# Search over share of N replaced by P for a set mean nearest-neighbour distance in GeN2 (Pa-3)

This brief seeks the share of N replaced by P that brings the mean nearest-neighbour distance of GeN2 (Pa-3) to 1.6374 Å within 0.0100 Å, using r2SCAN in VASP. No settings other than 0, 25, 62.5, 87.5 and 100 % are available for calculation.

Starting at 100 % gives 2.2517 Å. An extreme setting was tried first and gave too high a value. The remaining options all lie on one side, so 87.5 % comes next: 2.1326 Å.

The straight line through the two most recent runs meets the target at about 36 %. At 25 %, the nearest setting, the result is 1.6669 Å. The last step helped but did not reach the target. The next run, at 0 %, gives 1.6412 Å. That meets the target of 1.6374 Å within the tolerance, and the search stops after four runs.